Determination of the pressure at which NiRuSi4 (R-3m) attains a specified volume per atom

Calculations with r2SCAN in VASP are carried out at several values of the pressure until the volume per atom of NiRuSi4 (R-3m) lies within 0.1 Å³ of 13.7 Å³. The available runs are limited to the settings 0, 3, 6 and 9 GPa.

Starting at 0 GPa, one obtains 13.9 Å³. The value so far is too high. Since pressure lowers the volume per atom, the next setting is 3 GPa, which gives 13.7 Å³. That result lies within the tolerance, and the search is complete.